### SnSe2 (CdI2 type) and number of layers: a step-by-step search for a wanted ionisation energy

This search asks which number of layers gives SnSe2 (CdI2 type) an ionisation energy of 5.95 eV, with a tolerance of 0.01 eV. The answer comes from a series of calculations with PBE+D3(BJ) in Quantum ESPRESSO. Only 1, 2, 3 and 4 layers are available as settings for the runs, and any answer must be chosen from among them.

A first run at 4 layers gives us 5.84 eV.

Since the first run sat at the edge of the available settings and its value was too low, all remaining candidates lie on one side. Of these, 2 layers comes next, and it gives 5.93 eV.

That step helped, though not enough. Going further, to 1 layer, we get 5.95 eV.

That result is close enough to the target, 5.95 eV, and the search ends after three runs.